Among 12 crystals that contain selenium, the task is to find one with a volume per atom of 20.885 Å³, within 0.300 Å³. Candidates were run with r2SCAN in GPAW 26.7.0, one by one. The table below gives the mean atomic mass of each candidate, which is known beforehand.

| candidate | structure | mean atomic mass (u) |
|---|---|---|
| VTl3Se4 | I-43m | 122.50 |
| Ge8Te5Se3 | Cm | 91.00 |
| Hg2GeSe4 | I-4 | 112.81 |
| Cd4SeS3 | P-43m | 78.10 |
| CoSe | NiAs type | 68.95 |
| ZnCd3TeSe3 | Amm2 | 95.89 |
| InAgSe2 | R3m | 95.16 |
| GeSe | wurtzite | 75.80 |
| Zn2TeSe | R-3m | 84.33 |
| MgPbTeSe | R3m | 109.52 |
| Ge2Sn2TeSe3 | P4/mmm | 93.40 |
| Zn2SeS | P3m1 | 60.45 |

Earlier data on crystals that contain selenium point the way here. Those with a higher mean atomic mass mostly show a larger volume per atom.

First in line is Cd4SeS3. Its volume per atom is 26.126 Å³.

Above the target, so the search turns to a lower mean atomic mass. For Zn2SeS, with a mean atomic mass of 60.45 u, the result is 21.008 Å³.

That matches the target of 20.885 Å³, and the search ends with this crystal.